The aim is to find the share of As replaced by Sb at which the bulk modulus of AlAs (NiAs type) reaches 70.9 GPa, to within 0.9 GPa. Calculations with r2SCAN in VASP are used for this. The choice of setting is confined to 0, 33.3, 66.7, 83.3 and 100 %.

The first run, at 33.3 %, gives 80.5 GPa. Too high, but a single run cannot show which way to go. A second run at 83.3 % gives 68.7 GPa. The straight line through the two most recent runs meets the target at about 74 %. At 66.7 %, the nearest setting, the result is 70.9 GPa. That meets the target of 70.9 GPa within the tolerance, and the search stops after three runs.

Each run mentioned above appears in the following table, earliest first.

| share replaced (%) | bulk modulus (GPa) |
|---|---|
| 33.3 | 80.5 |
| 83.3 | 68.7 |
| 66.7 | 70.9 |